We search 11 crystals that contain scandium for a minimum direct gap of 3.2 eV, within 0.2 eV, calculating one candidate at a time with PBEsol in SIESTA.

Earlier calculations give the formation energy for every candidate, as shown in the following table.

```
candidate   structure  formation energy (eV/atom)
LaScAl2O6       I-42m                     -3.3789
KScF4           I-4m2                     -3.5698
ScNbCo2Bi2        R3m                     -0.2615
ScGaO3           C2/m                     -2.8426
Sc4Ga3N7           Cm                     -1.4714
ScInO3           P2/m                     -2.6511
YScIn2O6        P-3m1                     -2.5985
Sc3AlN4          Cmmm                     -2.0742
LuScTa2Se8         Cm                     -0.9178
ScInO3         I4/mcm                     -2.0713
ScAl3O6            R3                     -3.2479
```

Since earlier results for crystals that contain scandium mostly pair a higher formation energy with a smaller minimum direct gap, the candidates are chosen accordingly.

A first calculation for YScIn2O6 gives 2.1 eV.

Being below the target, this calls for a lower formation energy. ScAl3O6, at -3.2479 eV/atom, gives 5.3 eV.

Joining the last two results by a straight line gives about -2.8217 eV/atom as the formation energy for the target. ScGaO3, with -2.8426 eV/atom, is nearest among those left and gives 3.3 eV.

The crystal matches the target value 3.2 eV within the tolerance, which ends the search.